Controlling the electron affinity of SrN6 (Fddd) with the thickness of a film with (010) faces

The task is to find the thickness of a film with (010) faces that gives SrN6 (Fddd) an electron affinity of 1.297 eV within 0.020 eV. Each run is an HSE06 calculation in the unnamed code. Calculations can only be done at 5.7, 8.6, 11.5 and 14.4 Å.

The first run is at 14.4 Å and gives 1.627 eV. The opening run was at the limit of the settings and gave too high a value. All other settings are therefore on the same side, and 11.5 Å came next. It returned 1.579 eV. That moved toward the target without reaching it, so the next run is at 8.6 Å. It gives 1.492 eV. The last step helped but did not go far enough. At 5.7 Å, further in the same direction, the result is 1.309 eV. That meets the target within the tolerance, and the search ends there.